### Reaching a target mean nearest-neighbour distance in TiWC (P3m1) by varying the pressure

Goal: a mean nearest-neighbour distance of 2.095 Å for TiWC (P3m1), within 0.001 Å, by choosing the pressure. Method: PBEsol, run in GPAW 26.7.0. Runs are available only at 0, 2.5, 5 and 10 GPa.

We begin at 10 GPa. The result is 2.085 Å. At this point the value is too low. A known fact helps here: pressure usually brings the atoms closer together. It points the search toward 2.5 GPa. The value for 2.5 GPa is 2.100 Å. The last two runs define a straight line. That line hits the target at roughly 5.0 GPa. The run at 5 GPa, the nearest setting, gives 2.095 Å. With 2.095 Å at 5 GPa, the target of 2.095 Å is met. The search ends after three runs.